The aim here is to find the biaxial strain in the (001) plane at which Si5GeC4 (Imm2) has a density of 3.66 g/cm³, within 0.01 g/cm³. The density was calculated with PET-OMat-S in UPET. Runs could be performed only at -2.25, -1.5, -0.75 and 0 %.

Starting at 0 %, we obtain 3.59 g/cm³. Our value is too low. We know that stretching a crystal usually lowers its density, so the next setting to try is -0.75 %, and it yields 3.62 g/cm³.

The linear estimate based on the last two runs is about -1.75 %. At -1.5 %, the nearest setting available, the result is 3.66 g/cm³. This value is close enough to the target of 3.66 g/cm³, and no further runs are needed.

The following table gives the complete list of runs, kept in the order in which they were done.

| strain (%) | density (g/cm³) |
|---|---|
| 0 | 3.59 |
| -0.75 | 3.62 |
| -1.5 | 3.66 |